## Selecting from crystals of three elements by transverse speed of sound

Find which of 10 crystals of three elements has a transverse speed of sound within 0.10 km/s of 4.22 km/s. Each candidate is calculated in turn, using r2SCAN+D3(BJ) in VASP 6.6.1.

The candidates and their mean nearest-neighbour distances, as found in earlier calculations, are given in the table.

| candidate | structure | mean nearest-neighbour distance (Å) |
|---|---|---|
| Ga2AsP | P-4m2 | 2.383 |
| Mg4Te3Se | Pmm2 | 2.675 |
| Rb2GeF6 | P-3m1 | 2.065 |
| Cd2SeS | P-4m2 | 2.569 |
| PdTeSe | P3m1 | 2.610 |
| CaSnO3 | cubic perovskite | 2.171 |
| Al4Sb3P | P-43m | 2.511 |
| InAlSb2 | P3m1 | 2.706 |
| SrSnO3 | cubic perovskite | 2.194 |
| InBN2 | P-4m2 | 1.779 |

Earlier results suggest that, for crystals of three elements, a larger mean nearest-neighbour distance usually comes with a lower transverse speed of sound, so we choose accordingly.

The first candidate is Al4Sb3P. Its transverse speed of sound comes out at 3.04 km/s. Too low. We therefore take CaSnO3, whose mean nearest-neighbour distance is smaller (2.171 Å), and obtain 4.24 km/s. This is the crystal we were looking for, so the search ends here.